The pressure needed for a given change in volume per atom of Cu3Ag3Sn2 (R3m)

The aim is a change in volume per atom of −4.8 % for Cu3Ag3Sn2 (R3m), within 0.2 %, by changing the pressure. Each setting was calculated with r2SCAN, using VASP 6.6.1. One thing to be aware of is that the setting cannot be varied freely. Runs are possible at 1.5, 3, 4.5 and 6 GPa and at no other values.

Starting at 4.5 GPa, the value is −3.8 %. That lies above the target, and from one run there is no way to know the right direction. So I checked 3 GPa, and it gives −2.7 %. A linear estimate from the last two runs suggests 5.9 GPa. I ran the nearest available setting, 6 GPa, and got −4.9 %. This result is within the tolerance, which ends the search.